Choosing the strain along [11-20] under uniaxial stress that gives CdCN2 (R-3m) a wanted transverse strain

Here the task is to find which strain along [11-20] under uniaxial stress gives CdCN2 (R-3m) a transverse strain of -0.43 %, within 0.04 %, and r2SCAN+rVV10 calculations in the unnamed code do the work. We're limited here, because the only settings available for a run are -1.5, -0.75, +0.75 and +1.5 %.

First we try -1.5 %. That gives 0.43 %. The value so far is too high, and since a crystal that is stretched in one direction usually shrinks across it, the next setting to try is -0.75 %, which gives 0.22 %. Drawing a straight line through the last two points puts the target near +1.57 %, so we go to +1.5 %, the closest available setting, and get -0.43 %. This lands close enough to -0.43 %, so we are done after three runs.